The question here is which pressure brings the lattice parameter a of GaSbTe2Se (R3m) to 4.05 Å within 0.01 Å. It is answered with rev-vdW-DF2 calculations in Quantum ESPRESSO 7.5. The choice is limited to 0, 1, 2 and 4 GPa, because runs were possible only at these settings.

Starting at 4 GPa gives a value of 4.00 Å. Up to this point the value was too low. It is known that pressure usually shortens the lattice parameters, so the search moved to 1 GPa and obtained 4.07 Å. A linear estimate based on the last two runs points to about 1.9 GPa. We therefore run at 2 GPa, the closest available setting, and obtain 4.05 Å. This meets the target within the tolerance, which ended the search.